Calculations with MS2 in GPAW 26.7.0 are used to determine the pressure at which the minimum direct gap of KF (rock salt) comes to 7.405 eV, within a tolerance of 0.080 eV. A run is possible at each of 0, 4, 8 and 12 GPa, and these are the only settings we can use.

At 8 GPa, the initial run gives a value of 7.554 eV. So far the value is above the target. To learn which way to go, we make a second run at 4 GPa, and it returns 7.147 eV. The search ends without a suitable setting. The results for the neighbouring settings 4 GPa and 8 GPa lie on either side of the target of 7.405 eV, but neither falls within the tolerance. The closer of the two is 8 GPa, with 7.554 eV, and a straight line between the two results would reach the target at about 6.5 GPa.